Problem: at which biaxial strain in the (001) plane does the mean nearest-neighbour distance of SiGe7 (P-4m2) reach 2.416 Å, within 0.001 Å? Calculations with r2SCAN in GPAW answer this. The calculations are restricted to the settings -2.4, -1.6, -0.8 and 0 %.

The search begins at -1.6 %, where the value is 2.424 Å.

The last result is too high, and stretching a crystal usually moves its atoms apart. Accordingly, -2.4 % is tried next. It yields 2.416 Å.

The tolerance is met, so no further run is needed.